The target was a work function of 4.251 eV, within 0.020 eV, among 10 films that contain silicon. Each candidate was calculated separately with PBE in Quantum ESPRESSO 7.5.

The mean nearest-neighbour distance of each candidate was known from earlier calculations and is listed in the table below.

| candidate | crystal structure | film | mean nearest-neighbour distance (Å) |
|---|---|---|---|
| TiNbSi2Ge2(100) | C2 | 8.6 Å | 2.595 |
| NbPdSi(001) | Pnma | 7.5 Å | 2.532 |
| ScNi2Si2(100) | I4/mmm | 7.6 Å | 2.355 |
| TiNiSi(110) | half-Heusler | 5.9 Å | 2.342 |
| PdSi(001) | P2_13 | 9.8 Å | 2.493 |
| CoNiSi4(101) | P4/mmm | 9.3 Å | 2.309 |
| ZrHfCo4Si4(010) | C2/m | 5.6 Å | 2.335 |
| W2Si2GeC(010) | – | 8 Å, C at the surface | 2.305 |
| CdCo2Si(110) | P4/mmm | 3.9 Å | 2.461 |
| Si5Ge3C2(100) | I-4m2 | 7.1 Å | 2.095 |

For films that contain silicon, earlier results showed that the work function was mostly smaller where the mean nearest-neighbour distance was larger. The search made use of this.

The first candidate, TiNbSi2Ge2(100), gave a work function of 4.220 eV. A result that low called for a smaller mean nearest-neighbour distance. The next candidate, NbPdSi(001), with a mean nearest-neighbour distance of 2.532 Å, gave 4.249 eV. The result matched the target of 4.251 eV within the tolerance, so this crystal was the one sought.